## Finding the biaxial strain in the (11-20) plane that gives Mg3ZnO4 (P3m1) a target volume per atom

The goal is a volume per atom of 11.88 Å³, within 0.03 Å³, for Mg3ZnO4 (P3m1), and the setting we vary is the biaxial strain in the (11-20) plane. All runs use PET-OMAD-S in UPET 0.3.1. The calculations can only be carried out at -3, -1.5, 0, +1.5 and +3 %, so the answer has to come from among these settings.

At -1.5 %, the first calculation yields 11.73 Å³. Our current value is too low. Physics points the way here: stretching a crystal usually gives it more volume. Following that, we moved to +1.5 % and obtained 12.07 Å³.

A linear estimate based on the last two runs suggests about -0.2 %, so the next run is at 0 %, which comes out at 11.89 Å³. With that, the result sits within the tolerance of the target, and the search closes after three runs.